The aim is to find the pressure at which the density of Ga4As3P (Pm) reaches 5.122 g/cm³, within 0.007 g/cm³. Calculations with PBEsol in VASP answer this. The set of possible settings was limited to 0, 0.5, 1, 1.5 and 2 GPa.

At 0 GPa, the calculation yields 5.050 g/cm³. The value obtained so far is too low. Since pressure raises the density, the search moves to 0.5 GPa. This run gives 5.084 g/cm³. Fitting a straight line to the last two runs points to about 1.06 GPa. We take 1 GPa as the nearest option. The result is 5.117 g/cm³. This is close enough to the target value of 5.122 g/cm³. The search therefore ends.